The task is to find the biaxial strain in the (001) plane that brings the density of Si3Ge2C (Imm2) to 3.911 g/cm³, within 0.009 g/cm³. Each run is a calculation with PBEsol in VASP. The choice of setting is limited. A run can be made at 0, +1.5, +3 and +4.5 % only.

At 0 %, the starting point, the value is 3.975 g/cm³. So far the result is too high. It is known that stretching a crystal usually lowers its density. The search therefore moves to +1.5 %. The value there is 3.908 g/cm³. This lies within the tolerance of the target, so the search ends.